This search looks for a crystal with a maximum zone-centre phonon frequency without LO shift of 246.84 cm⁻¹, within 10.00 cm⁻¹, among 14 crystals that contain rubidium. Each candidate is calculated separately with PET-MAD-S 1.6 as implemented in UPET 0.3.1.

Earlier calculations give the following values of volume per atom for the candidates.

```
candidate          structure  volume per atom (Å³)
Rb2CdPbBr6            P4/mmm                37.658
Rb2CaZnF6             P4/mmm                15.786
Rb5ICl4               P4/mmm                37.936
CsRbSnI5Br              Imm2                42.888
Rb5CuSe3               P-62m                40.065
Rb2NiTe2                Immm                33.535
RbCd2AsS               I-4m2                31.760
RbScF4                P4/mbm                16.881
CsRbPb2Br6            P4/mmm                41.614
RbLuF4                  R-3m                16.314
Rb2AgPdF6             I4/mmm                16.247
RbF                rock salt                22.222
RbMgF3      cubic perovskite                13.344
Cs2RbBiF6              Fm-3m                23.554
```

Earlier results show that for crystals that contain rubidium the maximum zone-centre phonon frequency without LO shift is mostly lower when the volume per atom is larger. The choice of candidates follows this trend. The search begins with Rb5CuSe3, which gives 181.81 cm⁻¹. This is below the target, so a crystal with a smaller volume per atom is taken next: Rb2NiTe2, with a volume per atom of 33.535 Å³. It gives 240.56 cm⁻¹. This meets the target within the tolerance, and the crystal sought is thus identified.